Question: at which strain along [0001] under uniaxial stress does the transverse strain of SiSn2Pb (R3m) reach −0.43 %, within 0.04 %? Calculations with PBEsol in CP2K 2026.2 are used to answer it. Runs are available only at -2, -1, +1 and +2 %.

The first run, at +1 %, gives −0.22 %. So far the value is too high, and a crystal that is stretched in one direction usually shrinks across it. On that basis +2 % is next. Outcome: −0.42 %. With −0.42 % at +2 %, the target is reached in two runs.